Suppose we need the band gap of ZrSO (P4/nmm) to be 0.481 eV, within 0.006 eV. Calculations with PBEsol in VASP 6.6.1 tell us which strain along [110] under uniaxial stress achieves this. Calculations are available only at the following settings: -3, -2, -1 and 0 %.

At 0 %, the first run gives 0.598 eV.
Starting at the limit of the range, the first run gave too high a value. The remaining settings all lie on one side of it. Of these, -1 % comes next. Its run gives 0.557 eV.
The last two runs, joined by a straight line, suggest about -2.9 %. We therefore try -3 %, the nearest available setting, which gives 0.485 eV.
This is close enough to 0.481 eV to end the search, which took three runs in total.

To summarise the procedure, the runs are set out below in the order in which they were carried out.

```
strain (%)  band gap (eV)
0                   0.598
-1                  0.557
-3                  0.485
```